Control of the strain normal to the plane of SiO2 (P3_221) through the biaxial strain in the (0001) plane

To find the biaxial strain in the (0001) plane that gives SiO2 (P3_221) a strain normal to the plane of 0.33 % within 0.03 %, I ran a series of LAK calculations with VASP. Only a fixed set of settings could be run, namely -1, -0.5, +0.5 and +1 %.

The starting point was +0.5 %, where the value came out as −0.15 %. It is known that a crystal that is stretched in a plane usually gets thinner across it. Because the current value was too low, this pointed to −1 % as the next setting, and the run there gave 0.32 %. The result meets the target of 0.33 % within the tolerance, which ended the search after two runs.